The pressure that gives Nb5CN4 (P-6m2) a chosen lattice parameter c

Here, MACE-MPA-0 calculations in MACE 0.3.16 locate the pressure that gives Nb5CN4 (P-6m2) a lattice parameter c of 14.3950 Å to within 0.0070 Å. Runs are possible at 0, 3, 6 and 12 GPa only.

At 3 GPa, the first calculation gives 14.4889 Å. The current value is too high. It is known that pressure usually shortens the lattice parameters. This points the search to 12 GPa, and the run there gives 14.3945 Å. This lies within the tolerance, so the search stops here. An interpolation between the runs puts the exact value of 14.3950 Å near 11.95 GPa.